# Tuning the in-plane stress of AgBiO2 (Pmc2_1) through the biaxial strain in the (001) plane

The aim of this part of the work was to locate the biaxial strain in the (001) plane for which the in-plane stress of AgBiO2 (Pmc2_1) equals -1.781 GPa within a tolerance of 0.100 GPa. The calculations were carried out with PBE in VASP 6.6.1. Since runs are possible only at -2, -1, +1 and +2 %, the answer is restricted to these values.

The first calculation, at -1 %, gives -0.777 GPa.
It is known that more stretching needs more tensile stress. As the current result was too high, this pointed to -2 % as the next setting, and the run there gave -1.732 GPa.
This value lies within the tolerance, so the search was complete after two runs.